The task is to identify which of 9 crystals of space group R3m has a density of 5.44 g/cm³, within 0.10 g/cm³. The density is calculated for one candidate at a time with PBEsol in SIESTA.

Known values of the mean atomic mass for the candidates are as follows.

| candidate | mean atomic mass (u) |
|---|---|
| AlIn3Sb2P2 | 84.6 |
| Cd4SnTeSe4 | 101.2 |
| MgCdS2 | 50.2 |
| Si3Ge4Sn2C | 62.4 |
| GaInSbAs | 95.3 |
| AuSbS2 | 95.7 |
| Al2In2As3P | 67.4 |
| TiZnSb2 | 89.2 |
| TiCrC | 37.3 |

The selection relies on a trend seen in earlier results for crystals of space group R3m: those with a higher mean atomic mass mostly have a higher density. Starting with AlIn3Sb2P2, the calculation yields a density of 4.88 g/cm³. To raise the result, the next crystal has a higher mean atomic mass: GaInSbAs, at 95.3 u. Its calculation gives 5.43 g/cm³. This crystal matches the target of 5.44 g/cm³ within the tolerance. The search ends after two runs.